The question here is at which biaxial strain in the (001) plane the volume per atom of Cs2AgBiCl6 (Fm-3m) reaches 29.90 Å³, within 0.05 Å³. We answer it with vdW-DF-C09 calculations in SIESTA 5.4.2. Runs can be done at -2.25, -1.5, -0.75 and 0 %, but not at any setting in between or beyond.

The first run, at 0 %, gives 30.83 Å³. The value we have is too high, and we know that stretching a crystal usually gives it more volume. That points us to -1.5 %. This run gives 30.21 Å³.

From a straight line through the two latest results, the target should be reached at about -2.25 %. Running at -2.25 %, the nearest option, gives 29.90 Å³. That falls close enough to 29.90 Å³, and the search is done.